Here we look for a share of In replaced by Ga that brings the volume per atom of InN (wurtzite) to 11.45 Å³. The tolerance is 0.20 Å³. The runs use r2SCAN in VASP 6.6.1. The calculations can be done at 0, 25, 50, 75 and 100 %. No other settings are available.

We start at 0 %. The result is 15.64 Å³.

Since the first setting was at the end of the list and gave a value that is too high, the remaining settings all lie on one side. We take 25 %. The result is 14.53 Å³.

Using a straight line through the last two runs, we expect the target near 94 %. The closest setting is 100 %, and it gives 11.44 Å³.

Good, that is within the tolerance. No more runs are needed.

Here are all the runs from above, in the order in which they were done.

<table>
<tr><th>share replaced (%)</th><th>volume per atom (Å³)</th></tr>
<tr><td>0</td><td>15.64</td></tr>
<tr><td>25</td><td>14.53</td></tr>
<tr><td>100</td><td>11.44</td></tr>
</table>